## Finding the right biaxial strain in the (001) plane for a chosen strain normal to the plane in NbAlO4 (Pbcn)

At which biaxial strain in the (001) plane does the strain normal to the plane of NbAlO4 (Pbcn) reach -2.0 %, within 0.2 %? Calculations with r2SCAN in the unnamed plane-wave code can answer this. Runs were possible at a fixed set of settings only. These were -2.4, -1.2, +1.2 and +2.4 %.

We start at -2.4 %. The result is 2.1 %. The search tries +1.2 % next and gets -1.0 %. The reason for this choice is simple. The value was too high, and a crystal that is stretched in a plane usually gets thinner across it.

A linear estimate from the last two results points to about +2.4 %. We run the closest setting, +2.4 %, and get -2.0 %. That meets the target of -2.0 %, so the search is over.